We want the volume per atom of Pb5Te4Se (R-3m) to come to 32.02 Å³, within 0.03 Å³, and ask which strain along [11-20] under uniaxial stress achieves this. The answer comes from PBEsol calculations in VASP 6.6.1. Only the settings -4.5, -3, -1.5 and 0 % are open to calculation, and no values in between can be tried.

At -1.5 %, the starting point, the result is 32.19 Å³. So far the value is too high. Physics gives a clear hint here: stretching a crystal usually gives it more volume. Following that hint, we move to -3 % and obtain 32.01 Å³. This is within the tolerance, and the search ends here after two runs.